At what biaxial strain in the (0001) plane is the volume per atom of MoSe2 (R3m) equal to 19.61 Å³, within 0.04 Å³? We answer with PBE+D3(BJ) runs in GPAW 26.7.0. Only the settings -3, -2, -1 and 0 % can be used for runs.

At -2 %, the first run gives 19.09 Å³. With the value too low and given that stretching a crystal usually gives it more volume, the search moves to -1 %. Result: 19.36 Å³. A straight line through the last two runs reaches the target at about -0.1 %. The nearest available setting is 0 %, which gives 19.63 Å³. This lies within the tolerance, so the search ends after three runs.